At which biaxial strain in the (111) plane does GaAl3As4 (P-43m) have a maximum zone-centre phonon frequency without LO shift of 377 cm⁻¹, within 1 cm⁻¹? We answer this question with PBEsol calculations in VASP. Our runs are limited to the settings -2.25, -1.5, -0.75 and 0 %.

We start at −1.5 % and obtain 382 cm⁻¹.

Because the result is too high and one run gives no direction, we add a run at −0.75 %, which yields 377 cm⁻¹.

The result falls within the tolerance, so no further run is needed.